The task was to find the biaxial strain in the (0001) plane at which the density of ReMoSe2S2 (P-6m2) reached 7.379 g/cm³, within 0.009 g/cm³. This was determined with r2SCAN+D3(BJ) calculations in VASP. The calculations could be set up at -1, -0.5, 0, +0.5 and +1 % and at no other settings.

The first run, at 0 %, gave 7.458 g/cm³. The last result was too high. The next setting, +1 %, was chosen on the side indicated by the fact that stretching a crystal usually lowers its density. It gave 7.377 g/cm³. The tolerance was met, and the search ended here. For reference, interpolating between the runs gave about +0.975 % for exactly 7.379 g/cm³.